Selecting among crystals of three elements a crystal with a prescribed maximum zone-centre phonon frequency without LO shift

From 15 crystals of three elements, a crystal is to be identified whose maximum zone-centre phonon frequency without LO shift is 524.99 cm⁻¹, within 20.00 cm⁻¹. The maximum zone-centre phonon frequency without LO shift is obtained one candidate at a time from WC calculations in SIESTA.

The table below lists the mean nearest-neighbour distance of each candidate, as obtained in earlier calculations.

```
candidate  structure  mean nearest-neighbour distance (Å)
SnSiO4          Cmmm                               1.8487
CoNi2Sn        F-43m                               2.5342
Mg2ZrO4       spinel                               2.0172
MgCuS2          C2/m                               2.3812
B2SbAs          P3m1                               2.1400
MgSiO3           R32                               1.8494
InAuSn2        P-3m1                               2.8803
YScN2         P4/mmm                               2.3430
Al2NiAg         R-3m                               2.5574
CdCuS2          C2/m                               2.3846
ZnSiO3           R32                               1.8407
MgGeN2           R3m                               1.8943
HfCdN2      I4_1/amd                               2.2081
GaCuS2          P3m1                               2.2892
NaAuAs      P6_3/mmc                               2.7571
```

Among crystals of three elements, the maximum zone-centre phonon frequency without LO shift has in earlier results mostly fallen as the mean nearest-neighbour distance rises, and the search is guided accordingly.

1. The search begins with Al2NiAg. Its maximum zone-centre phonon frequency without LO shift is calculated to be 327.70 cm⁻¹.
2. As the value falls short of the target, the next candidate should have a smaller mean nearest-neighbour distance. This is GaCuS2, at 2.2892 Å, which gives 391.36 cm⁻¹.
3. The value is too low. Taking B2SbAs next, whose mean nearest-neighbour distance is 2.1400 Å and thus smaller, gives 661.73 cm⁻¹.
4. The last two results suggest, by a linear estimate, a mean nearest-neighbour distance of about 2.2155 Å. HfCdN2 is closest among those left, at 2.2081 Å. It yields 519.48 cm⁻¹.

HfCdN2 meets the target with 519.48 cm⁻¹, after four runs in total.